Using CP2K 2026.2 with PBE, we search for the share of Cs replaced by K at which the mean nearest-neighbour distance of Cs2PtC2 (P-3m1) equals 2.253 Å within 0.005 Å. The runs are restricted to 0, 25, 50, 75 and 100 %, and no other settings can be used.

The first run, at 0 %, gives 2.264 Å. At the extreme setting the value is too high. With no setting further out to try, the search has to continue on the opposite side, and 50 % is the next candidate. Its result is 2.209 Å.

Between 0 % and 50 % lies the target, so we run at 25 % and get 2.237 Å. Neither 0 % nor 25 % gives a result within the tolerance, even though the target of 2.253 Å lies between them and they are adjacent settings. The closest result is that of 0 %, namely 2.264 Å, and a linear estimate places the target at about 10 %.